I looked for the biaxial strain in the (0001) plane at which the volume per atom of Mn2Co4GeSb (R-3m) reaches 11.644 Å³, within 0.020 Å³, by calculating it with LDA in VASP 6.6.1. Only -3, -2, -1 and 0 % can be used as settings.

I started at 0 %, which gives 11.783 Å³. I found the value to be too high. As stretching a crystal usually gives it more volume, the next setting to try was −1 %, and it gave 11.641 Å³. This falls within the tolerance, which ends the search after two runs. By interpolation between the runs, the value of exactly 11.644 Å³ corresponds to roughly −0.98 %.